**Finding the share of Se replaced by Te that gives TiSe3 (P2_1/m) a chosen density of states near the Fermi level**

At which share of Se replaced by Te does the density of states near the Fermi level of TiSe3 (P2_1/m) come to 0.250 states/eV per atom, within 0.005 states/eV per atom? This is answered with r2SCAN+D3(BJ) in VASP. The calculations cover only the settings 33.3, 50, 83.3 and 100 %.

The first setting is 83.3 %. It gives 0.305 states/eV per atom. This is too high. One run does not show which way to go. So a second run is made at 100 %. It gives 0.334 states/eV per atom. A straight line through the last two runs reaches the target at about 52 %. The nearest setting available is 50 %. It gives 0.253 states/eV per atom. This meets the target of 0.250 states/eV per atom within the tolerance. The search is complete.